This search looks for the strain along [001] under uniaxial stress that gives Li2Te (antifluorite) a band gap of 2.46 eV, to within 0.01 eV. Each run is a PBE calculation in FLEUR. Structure relaxation was done earlier, with PBEsol. Runs can be made at -4.5, -3, -1.5 and 0 % only.

The search starts at -4.5 %. This gives 2.17 eV. A result that is too low at an extreme setting leaves settings on one side only. The search therefore continued with -3 %. This run gave 2.26 eV. The last two runs define a straight line. It meets the target at about +0.3 %. The next run is at 0 %, the nearest setting. The result is 2.46 eV. This is within the tolerance, and the search ended.